Which of 8 crystals of space group P-42m that contain selenium has a formation energy of -0.7026 eV/atom, within 0.0500 eV/atom? The formation energy is calculated with PET-MAD-S 1.6 in UPET 0.3.1, one candidate at a time. The table below lists the mean nearest-neighbour distance for each candidate, taken from earlier calculations.

```
candidate,mean nearest-neighbour distance (Å)
Cu2AuAsSe4,2.4275
MgZn2CdSe2S2,2.4329
In5CuSe8,2.5383
Ga5CuSe8,2.4091
Tl5CuSe8,2.5864
Y4P2SeS2,2.6988
MgZn2CdSe4,2.5033
Y4P2Se2S,2.7228
```

We can be guided by a trend seen before in crystals of space group P-42m that contain selenium: those with a larger mean nearest-neighbour distance mostly have a lower formation energy. Our first choice is MgZn2CdSe2S2, which gives -1.0455 eV/atom. The result is below the target. The next candidate should have a smaller mean nearest-neighbour distance, so we take Ga5CuSe8 (2.4091 Å) and obtain -0.6709 eV/atom. We have found the crystal we were looking for, which ends the search.